A search of crystals that contain niobium for a specified formation energy

Among 13 crystals that contain niobium, one is sought whose formation energy equals −1.70 eV/atom within 0.10 eV/atom. The candidates are calculated one after the other with MACE-MPA-0 in MACE. The mean nearest-neighbour distance of each candidate is known from earlier calculations and is listed below.

\begin{tabular}{lrr}
\hline
candidate & structure & mean nearest-neighbour distance (Å) \\
\hline
ZrHfNb2Si8 & Imm2 & 2.55 \\
KNaNb2O6 & R3m & 2.06 \\
NbSnPb2O6 & Fm-3m & 2.22 \\
NbIrSi & Pnma & 2.50 \\
NbSO & Cmmm & 2.20 \\
Nb2NiPtSi2 & P2\_1/m & 2.44 \\
NbN & WC type & 2.23 \\
Ta2NbC3 & Ima2 & 2.15 \\
NbAlO4 & Cmmm & 1.96 \\
NbCo6Si3Ge3 & P6mm & 2.37 \\
NbWSi3Ge & Cm & 2.65 \\
Nb15In & Pm-3m & 2.85 \\
Ti2NbVSi8 & C222 & 2.52 \\
\hline
\end{tabular}

Since earlier results for crystals that contain niobium show that a larger mean nearest-neighbour distance mostly accompanies a higher formation energy, this relation serves as a guide in choosing among the candidates.

The search begins with ZrHfNb2Si8. Its formation energy is calculated to be −0.51 eV/atom. To lower the result, the search moves to a smaller mean nearest-neighbour distance: NbSnPb2O6, with 2.22 Å, gives −1.77 eV/atom. This crystal is therefore the one sought, and the search ends.